Targeting a given bulk modulus within crystals that contain selenium

The search covers 15 crystals that contain selenium, looking for a bulk modulus of 80.94 GPa with a tolerance of 1.00 GPa. Each candidate is calculated separately with Stillinger-Weber in LAMMPS. The table below lists the mean nearest-neighbour distance of every candidate, taken from earlier calculations.

| candidate | structure | mean nearest-neighbour distance (Å) |
|---|---|---|
| Zn2Cd2TeSeS2 | P-42_1m | 2.49 |
| Cd6Te3Se2S | P31m | 2.63 |
| Zn5TeSe3S | Imm2 | 2.46 |
| ZnCd3Te3Se | R3m | 2.62 |
| Zn3Cd2HgTe3Se3 | P31m | 2.59 |
| Zn4Cd8Te4Se3S5 | P1 | 2.51 |
| Zn4TeSe2S | P-42m | 2.44 |
| Cd2Hg6Te6SeS | R3m | 2.68 |
| ZnHgSe2 | P-4m2 | 2.51 |
| ZnHg4Se5 | R3m | 2.57 |
| Zn4TeSeS2 | I-42m | 2.42 |
| Hg5TeSeS3 | Imm2 | 2.59 |
| Zn3HgTe2Se2 | Cm | 2.55 |
| Cd2Hg3Te4Se | C2 | 2.72 |
| Cd2Hg6Se3S5 | P3m1 | 2.55 |

Among crystals that contain selenium, a larger mean nearest-neighbour distance mostly goes with a lower bulk modulus, according to earlier results. The search uses this trend to pick the next candidate.

The first candidate is Cd2Hg3Te4Se, with a bulk modulus of 44.26 GPa. The next candidate, Zn4TeSe2S, has a smaller mean nearest-neighbour distance of 2.44 Å, chosen because the last result was too low. Its result is 75.71 GPa. With the result below the target, the search moves to a smaller mean nearest-neighbour distance and takes Zn4TeSeS2 (2.42 Å), which gives 81.48 GPa. The search therefore ends here, with this crystal as the one sought.